At what pressure does the lattice parameter a of Sr2ZrTiO6 (P4/mmm) reach 5.6457 Å, within 0.0040 Å? Calculations with PET-MAD-S 1.6 in UPET 0.3.1 answer this. Runs are available only at 0, 2, 4 and 6 GPa.

First run: 5.6783 Å at 0 GPa. So far the result is too high. Since pressure usually shortens the lattice parameters, the search moves to 4 GPa. The value there is 5.6362 Å. Since the target falls between the values at 0 GPa and 4 GPa, the next setting is 2 GPa. It gives 5.6567 Å. The results for 2 GPa and 4 GPa lie on either side of 5.6457 Å. These two settings are neighbours, so nothing lies between them. Neither is close enough. 4 GPa comes closest, with 5.6362 Å. Interpolating in a straight line gives about 3.1 GPa.